In this example we search for a value of the biaxial strain in the (10-10) plane. At that value, the density of SiGe (P-6m2) should be 3.98 g/cm³, give or take 0.01 g/cm³. We use PET-MAD-S 1.6 in UPET 0.3.1 for every run. Only the following settings can be chosen for a run: -1.5, -0.75, 0, +0.75 and +1.5 %.

The first run is at 0 %. It gives 3.91 g/cm³. The current value is too low. Here the physics helps, since stretching a crystal usually lowers its density. The next setting is therefore −0.75 %. It gives 3.95 g/cm³.

Draw a straight line through the last two runs. It reaches the target at about −1.31 %. The nearest available setting is −1.5 %, which gives 3.99 g/cm³. The result is close enough to the target of 3.98 g/cm³. We can stop the search now.